The question is which of 13 crystals of four elements has a band gap of 1.02 eV, within 0.20 eV. I calculate the band gap for one candidate at a time with WC in GPAW. All structures used here had first been relaxed with r2SCAN.

I use the known mean atomic mass of each candidate, given in this table:

```
candidate          mean atomic mass (u)
YScAl2O6 (Imm2)                   28.38
Al5InSb2As4 (Pm)                  66.08
LuYTa2O8 (P2)                     62.81
Zn3InAs2P (P-6m2)                 70.25
K2InBO4 (F-43m)                   33.48
CdHg3SeS3 (Amm2)                 111.17
Li14P2N6O3 (P-3)                  11.65
ZrTi2Pb3O9 (Pmm2)                 63.50
CsRb3Na2O6 (Pmm2)                 44.27
Al3NiPtRu (C2/m)                  72.63
ZrHf2TiO8 (Cmmm)                  52.01
AlInAsP (Pmn2_1)                  61.92
GaCdCuO3 (P3m1)                   48.95
```

Guide for the search: among crystals of four elements, earlier results show that a higher mean atomic mass mostly comes with a smaller band gap.

Run 1: K2InBO4, with a band gap of 2.07 eV.

Too high. The next candidate has a higher mean atomic mass: GaCdCuO3 (48.95 u). The result is 0.00 eV.

I estimate with a straight line through the last two results that the target lies at a mean atomic mass of about 41.33 u. The nearest remaining candidate, CsRb3Na2O6 (44.27 u), gives 0.92 eV.

With this crystal the target is met, and I end the search after three runs.